Among 12 films with (111) faces, we look for a work function of 4.72 eV. Anything within 0.05 eV will do. The work function comes from PBE calculations in VASP 6.6.1, done for one candidate after another.

Each candidate's mean nearest-neighbour distance is known from earlier calculations. The table lists them.

```
candidate,crystal structure,film,mean nearest-neighbour distance (Å)
Ni2Pt3(111),–,"12 Å, Ni at the surface",2.6179
ZrIr3(111),Cu3Au type,11.5 Å,2.7643
CoRh(111),–,"8 Å, Rh at the surface",2.4956
Co3Ru2(111),–,"10 Å, Ru at the surface",2.4427
Fe3Ni(111),Cu3Au type,4.1 Å,2.5011
AgAuBi(111),–,"8 Å, Ag at the surface",2.9209
ScPt3(111),Cu3Au type,6.9 Å,2.7972
Al2Pd(111),antifluorite,10.3 Å,2.5303
FeNi3(111),Cu3Au type,6.1 Å,2.4715
LaSn3(111),Cu3Au type,8.3 Å,3.1845
NiAg3(111),Cu3Au type,9.2 Å,2.7470
Al(111),fcc,9.3 Å,2.8504
```

We can use a trend seen in films with (111) faces. Those with a larger mean nearest-neighbour distance mostly have a smaller work function.

First up: CoRh(111). We get a work function of 5.17 eV. Too high, so the next pick has a larger mean nearest-neighbour distance. That is ZrIr3(111), at 2.7643 Å, and it comes out at 4.73 eV. This crystal is the one we were looking for.